Among 8 crystals of space group I4/mmm, the aim was a mean nearest-neighbour distance of 3.2341 Å to within 0.0300 Å. Each candidate was calculated in turn with PBEsol in VASP 6.6.1. The known mean atomic mass of all candidates is given below.

| candidate | mean atomic mass (u) |
|---|---|
| CsTi2P2 | 58 |
| Rb3MnF6 | 43 |
| Ca2Bi | 96 |
| HfTi2N3 | 53 |
| NbAl2Ni | 51 |
| Sr2RuS2O2 | 53 |
| ZrTi2 | 62 |
| Rb2K2Br2O | 61 |

For crystals of space group I4/mmm, a higher mean atomic mass had mostly come with a larger mean nearest-neighbour distance in earlier results, so the search followed that trend. The first candidate was Rb3MnF6, with a mean nearest-neighbour distance of 2.1814 Å. The result was below the target, so Ca2Bi came next, at a higher mean atomic mass of 96 u. It gave 3.2303 Å. This crystal was the one sought, which ended the search.